At which biaxial strain in its plane does the film height of GeSb2Te3Se (single layer) reach 10.922 Å, within 0.010 Å? Calculations with PET-OMat-S in UPET answer this. Only the settings -0.5, 0, +0.5 and +1 % are available for a run, and the search stays within them.

We start at 0 % and obtain 11.088 Å. We need a second point, because the value is too high and one run does not show the way. At -0.5 % we get 11.181 Å.

The last two runs, joined by a straight line, point to about +0.89 %. At +1 %, the nearest available setting, we find 10.916 Å. That is close enough to the target of 10.922 Å, and the search ends here.